Which share of Se replaced by S gives ZnCd3Se4 (Pmm2) a lattice parameter c of 6.02 Å, within 0.01 Å? Calculations with PET-OMat-S+D3(BJ) in UPET settle this. Only 0, 25, 50, 75 and 100 % are available as settings for the runs.

We start at 50 % and get 5.89 Å.

Since the value is too low and one point gives no direction, we add a run at 0 %, which yields 6.02 Å. The result falls within the tolerance, and we stop after two runs.